Looking through crystals that contain sodium for a wanted shear modulus

The task is to pick out, from 16 crystals that contain sodium, a crystal whose shear modulus is 13 GPa within 1 GPa. Candidates are run one after another with PET-MAD-S 1.6+D3(BJ) in UPET 0.3.1. Table of formation energies for the candidates, taken from earlier calculations:

\begin{tabular}{lr}
\hline
candidate & formation energy (eV/atom) \\
\hline
Na2LiF3 (Immm) & -3.047 \\
NaBiF4 (R-3m) & -2.743 \\
NaAsF4 (R-3m) & -2.324 \\
NaYF4 (R-3m) & -4.000 \\
NaCdF3 (cubic perovskite) & -2.505 \\
Na3Li3I2Cl4 (P2/m) & -1.940 \\
NaAgCl2 (P4/mmm) & -1.422 \\
Na8Se3S (Pm-3m) & -1.310 \\
KNaSe (P4/nmm) & -1.292 \\
NaAgSe (P4/nmm) & -0.666 \\
NaBiS2 (Cmmm) & -0.974 \\
NaGaTeS (R3m) & -0.871 \\
NaLi2F3 (Immm) & -3.117 \\
NaLiSe (P4/nmm) & -1.355 \\
Na3LiH4 (Pm-3m) & -0.298 \\
NaIn2AgS4 (C2/m) & -0.874 \\
\hline
\end{tabular}

Guide for the search: among crystals that contain sodium, the formation energy and the shear modulus have mostly moved in opposite directions in earlier results, a higher formation energy going with a lower shear modulus.

The first crystal calculated is Na3Li3I2Cl4, giving 16 GPa. Result above target. Next candidate NaAgCl2, whose formation energy of -1.422 eV/atom is higher. It gives 13 GPa. This crystal meets the target of 13 GPa. Search ended after two runs.